The question was which of 9 crystals that contain lanthanum came to a maximum zone-centre phonon frequency without LO shift of 485 cm⁻¹, within 20 cm⁻¹. Candidates were calculated one after the other with vdW-DF-cx in SIESTA.

For each candidate the volume per atom had been calculated before. The table gives these values.

```
candidate         structure  volume per atom (Å³)
Li3La                 Fm-3m                  26.1
LaSc3                 Fm-3m                  26.3
LaMg              CsCl type                  30.0
LaBiS2O              P4/nmm                  22.7
LaIn3            Cu3Au type                  26.5
LaYO3                  P3m1                  14.8
LaFeSi               P4/nmm                  19.3
LaAuO3     cubic perovskite                  14.1
KLaSn2O6             P4/mmm                  13.8
```

Earlier results for crystals that contain lanthanum showed that those with a larger volume per atom mostly had a lower maximum zone-centre phonon frequency without LO shift. This guided the choice of candidates.

The search began with LaAuO3. Result: 694 cm⁻¹.

To bring the value down toward the target, a larger volume per atom was tried: LaFeSi, at 19.3 Å³, which gave 391 cm⁻¹.

Since the value was too low, the next candidate needed a smaller volume per atom. LaYO3, at 14.8 Å³, was run and gave 496 cm⁻¹.

Its result lay within the tolerance, so this was the crystal looked for. The search ended after three runs.